Looking for the pressure that puts the lattice parameter a of Al10WMo (P312) at 4.808 Å to within 0.020 Å, using RPBE+SOC calculations in the unnamed code. The available settings are limited to 0, 4, 8 and 16 GPa, and the answer must be sought among these.

The first run, at 16 GPa, gives 4.758 Å. 4 GPa is the next setting to try, since the current value is too low and pressure usually shortens the lattice parameters. It comes out at 4.886 Å.

Going by a linear estimate, about 11.3 GPa. The nearest setting is 8 GPa, giving 4.838 Å. Between 8 GPa and 16 GPa, which sit next to each other among the available settings, the result passes through 4.808 Å, but neither run lands within the tolerance. We keep 8 GPa as the closest, at 4.838 Å. Drawing a straight line between the two gives about 11.0 GPa for the target.